Among 13 crystals of space group R3 that contain oxygen, I looked for one with a band gap of 3.532 eV (within 0.100 eV), calculating candidates one by one with PBE in VASP.

The formation energy of each candidate is known from earlier calculations and is listed below.

```
candidate	formation energy (eV/atom)
BaHfFe2O6	-2.196
ScRuBi2O6	-1.619
Li2TiWO6	-2.489
Li4TaNb3O12	-2.643
CrAl3O6	-2.738
LaTiBi2O6	-2.138
Na3LiNb2Sb2O12	-2.063
Hf2FeCuO6	-2.338
KNiP3O9	-2.031
YAl3O6	-3.084
Li2TaOsO6	-1.984
Al2In2S3O3	-1.245
Ti2GaCuO6	-2.274
```

For crystals of space group R3 that contain oxygen, previous results indicate that the formation energy and the band gap tend to move in opposite directions: where the formation energy is higher, the band gap is mostly smaller. This informs the order of candidates.

The calculation for ScRuBi2O6, the first candidate, gives 0.000 eV.

Since the result is below the target, I chose a crystal with a lower formation energy, namely Li4TaNb3O12 (-2.643 eV/atom), which gave 3.487 eV.

The result agrees with 3.532 eV, which identifies this crystal as the one sought.